## A target band gap among crystals that contain tin

The aim is to find, among 13 crystals that contain tin, one with a band gap of 2.999 eV (tolerance 0.200 eV). Each candidate is calculated in turn with HSE03 in VASP. The geometries come from an earlier r2SCAN relaxation.

Listed below is the mean atomic mass of each candidate, already known:

| candidate | mean atomic mass (u) |
|---|---|
| Hf2SiSnO8 (Cmm2) | 52.65 |
| BaSrHfSnO6 (P4/mmm) | 61.81 |
| K2SnI6 (Fm-3m) | 106.48 |
| Ge2SnO6 (C2/c) | 40.00 |
| SiGeSnN4 (P2_1/m) | 39.35 |
| Si5Sn (P2_1/m) | 43.19 |
| TiGe4SnO12 (C2) | 36.06 |
| KSnI3 (cubic perovskite) | 107.70 |
| BaCaSn2O6 (Amm2) | 51.08 |
| WSn2 (P6_222) | 140.42 |
| MgSnN2 (P3m1) | 42.76 |
| Sr2MgSn2O7 (P-42_1m) | 45.75 |
| GeSn (P3m1) | 95.67 |

Among crystals that contain tin, a higher mean atomic mass has mostly gone with a smaller band gap in earlier results. The choice follows this.

1. The search begins with K2SnI6, at 0.615 eV.
2. Too low. Next is Hf2SiSnO8, with the lower mean atomic mass of 52.65 u, giving 4.473 eV.
3. A linear estimate from the last two results points to a mean atomic mass near 73.22 u, so we take BaSrHfSnO6 (61.81 u), the nearest remaining, and get 3.145 eV.

That is within tolerance. This crystal is the one looked for, and the search ends.